The task is to find, among 13 crystals that contain magnesium, a crystal whose minimum direct gap is 2.230 eV within 0.100 eV. I run HSE06@PBE in GPAW for one candidate after another. For the structures themselves I relied on a prior relaxation with PBEsol. Below is the mean atomic mass of all candidates, known before the search.

```
candidate           mean atomic mass (u)
KNaMgF4 (I4mm)                     23.20
MgZn2Te3 (Imm2)                    89.64
Mg4SiSnO8 (F-43m)                  26.57
Mg2ZnCdS4 (C2/m)                   44.33
MgZn2O3 (R3)                       33.84
Mg2Cd2Te3Se (Fmm2)                 91.90
K2MgH4 (I4/mmm)                    15.22
MgGa2GeN4 (I-4)                    36.55
MgGeN2 (R-3m)                      31.24
Mg4SiPbO8 (F-43m)                  32.89
MgCd3Sn4O8 (P3m1)                  60.27
MgHfAl2O6 (P4/mmm)                 35.28
Mg3CdO4 (Cm)                       31.17
```

Among crystals that contain magnesium, earlier results show that a higher mean atomic mass mostly comes with a smaller minimum direct gap. So I use the mean atomic mass to decide which candidate to try.

Starting with MgGa2GeN4, I find 3.260 eV. The result is above the target. I therefore choose Mg2ZnCdS4, with a higher mean atomic mass of 44.33 u, and get 2.301 eV. That fits 2.230 eV within the tolerance, and the search ends after two runs.